Among 8 bismuth-doped crystals, the workflow seeks one with a change in volume per atom within 0.200 % of 3.816 %, calculating the change in volume per atom with PBEsol in VASP for one candidate at a time. The following distances to the site's neighbours come from earlier calculations on the candidates.

```
candidate   crystal structure                      defect  mean distance to neighbours (Å)
Si5Ge2SnC4               P3m1  Bi-doped, cell of 36 atoms                           2.4887
NaAlTeS                  Pmm2  Bi-doped, cell of 32 atoms                           2.6840
Mg4TeSe3                P-43m  Bi-doped, cell of 32 atoms                           2.8456
CdPbS2                   R-3m  Bi-doped, cell of 28 atoms                           2.8483
Li2HfPbSe4               Pmm2  Bi-doped, cell of 32 atoms                           2.7924
Sn2TeSe                  R-3m  Bi-doped, cell of 28 atoms                           3.0706
Ag3Au3Sn2               P-6m2  Bi-doped, cell of 24 atoms                           3.0396
Si2GeN4                  Imma  Bi-doped, cell of 28 atoms                           2.1834
```

For bismuth-doped crystals, the change in volume per atom is mostly smaller where the distance to the site's neighbours is larger, according to earlier results. The next candidate is chosen on this basis.

The first candidate is Bi-doped Sn2TeSe, with a change in volume per atom of 0.233 %.

The result lies below the target, so the search moves to a smaller distance to the site's neighbours. Bi-doped NaAlTeS, at 2.6840 Å, gives 0.336 %.

Since the value is too low, the next candidate is Bi-doped Si2GeN4, whose distance to the site's neighbours is smaller (2.1834 Å). Result: 5.455 %.

The result lies above the target, so the search moves to a larger distance to the site's neighbours. Bi-doped Si5Ge2SnC4, at 2.4887 Å, gives 3.830 %.

The search stops here, since this crystal matches 3.816 %.